The question was at which biaxial strain in the (10-10) plane the Fermi velocity of Ru (hcp) comes to 6.86 ×10⁵ m/s, within 0.02 ×10⁵ m/s. I answered it by calculations with LDA in GPAW 26.7.0. Runs are possible only at the following settings: -1.5, -0.75, 0, +0.75 and +1.5 %.

At +1.5 %, the first calculation gave 6.57 ×10⁵ m/s. 0 % was tried next, because the first run, made at the end of the range of settings, gave a value that was too low and left candidates on one side only. It gave 6.76 ×10⁵ m/s. A linear estimate from the last two runs places the target at about -0.79 %. I ran the nearest available setting, -0.75 %, and obtained 6.86 ×10⁵ m/s. With this result the target is met within the tolerance, after three runs.